Goal: a substitution energy of -1.61 eV (tolerance 0.20 eV) among 13 point defects in crystals that contain niobium. Method: MACE-MPA-0 in MACE, one candidate per run. From earlier calculations I already have the change in volume per atom for every candidate, as shown in the following table.

| candidate | crystal structure | defect | change in volume (%) |
|---|---|---|---|
| Nb4N3 | I4/mmm | S-doped, cell of 35 atoms | 2.8 |
| Nb3Ga | Pm-3n | W-doped, cell of 32 atoms | -0.4 |
| Nb2InC | P6_3/mmc | Al-doped, cell of 32 atoms | -1.1 |
| NbWSi4 | C2/m | Ta-doped, cell of 36 atoms | 0.0 |
| ZrHfNbN3 | Imm2 | O-doped, cell of 30 atoms | 1.0 |
| ZrNbO4 | P-4m2 | Si-doped, −2.4% biaxial strain in the (001) plane, cell of 24 atoms | -2.7 |
| TaNbAl2N4O2 | P1 | C-doped, cell of 30 atoms | 0.3 |
| La2TaNbO8 | C2 | N-doped, cell of 24 atoms | 1.5 |
| TaNbP2 | C2 | Hf-doped, cell of 36 atoms | 0.7 |
| Nb3Ga3N8 | Pm | Sn-doped, cell of 28 atoms | 1.0 |
| NbGaO4 | C2/m | Se-doped, cell of 36 atoms | 3.6 |
| Nb6As5P | C2 | Ge-doped, cell of 36 atoms | 0.1 |
| Nb2CS | P6_3/mmc | N-doped, cell of 32 atoms | -0.7 |

Earlier results for point defects in crystals that contain niobium link the two properties: a larger change in volume per atom mostly means a higher substitution energy. I pick the candidate accordingly. Starting candidate: N-doped Nb2CS, result -0.78 eV. Since the value exceeds the target, I took Al-doped Nb2InC, whose change in volume per atom is smaller at -1.1 %. The result was -0.21 eV. The result for Al-doped Nb2InC moved away from the target, against the rule of thumb, so change in volume per atom alone does not settle the matter. I continued the search. To bring the value down, I picked Si-doped ZrNbO4, with a smaller change in volume per atom (-2.7 %), and got -1.70 eV. This crystal is the one I was looking for.